Selecting a crystal with a prescribed linear thermal expansion coefficient at 300 K from crystals of two elements

Among 11 crystals of two elements, the aim is to find one whose linear thermal expansion coefficient at 300 K equals 18.7 ×10⁻⁶/K to within 0.8 ×10⁻⁶/K. Candidates are calculated one after another with PET-OMAD-S in UPET. Earlier calculations give the Debye temperature of each candidate, listed in the following table.

| candidate | structure | elastic Debye temperature (K) |
|---|---|---|
| NaPt2 | cubic Laves | 304.1 |
| VPt | P4/mmm | 446.1 |
| MgTe | rock salt | 281.0 |
| SnAs | rock salt | 240.6 |
| LiZn | Fd-3m | 348.0 |
| CsI | CsCl type | 120.9 |
| SrAg | P4/mmm | 186.0 |
| GaAs | NiAs type | 170.9 |
| PtRh3 | Cu3Au type | 449.5 |
| Pd3Sn | Cu3Au type | 312.3 |
| CaPb3 | Cu3Au type | 137.5 |

Within crystals of two elements, earlier results link a higher Debye temperature to a smaller value of linear thermal expansion coefficient at 300 K in most cases. The candidates are chosen accordingly.

Starting with Pd3Sn, the linear thermal expansion coefficient at 300 K is found to be 12.9 ×10⁻⁶/K. Because the result is too low, SnAs is calculated next. Its Debye temperature of 240.6 K is lower, and it yields 18.4 ×10⁻⁶/K. With this result the search for a crystal matching 18.7 ×10⁻⁶/K is complete.